The question is which strain along [11-20] under uniaxial stress brings the density of TaNb2N3 (P-6m2) to 10.28 g/cm³, within 0.01 g/cm³. Calculations with MACE-MPA-0 in MACE answer it. The set of possible settings is limited to -2, -1, 0, +1 and +2 %.

Starting at −2 % yields 10.47 g/cm³.

So far the result is too high. Since stretching a crystal usually lowers its density, the next setting is 0 %. It gave 10.37 g/cm³.

Fitting a straight line to the last two points puts the target at about +1.8 %. The run at +2 %, the nearest option, gives 10.28 g/cm³.

This meets the target of 10.28 g/cm³ within the tolerance. The search stops after three runs.